The question is which pressure brings the volume per atom of Al2Cu (I4/mcm) to 13.333 Å³, within 0.030 Å³. Calculations with LDA in ABINIT 10.8.3 answer it. Runs are available only at 0, 1.5, 3 and 6 GPa.

The search begins at 3 GPa, with a result of 13.645 Å³.

Pressure lowers the volume per atom. With the value too high, the next run uses 6 GPa and gives 13.346 Å³. The target was 13.333 Å³. This result is within tolerance, and the search stops here.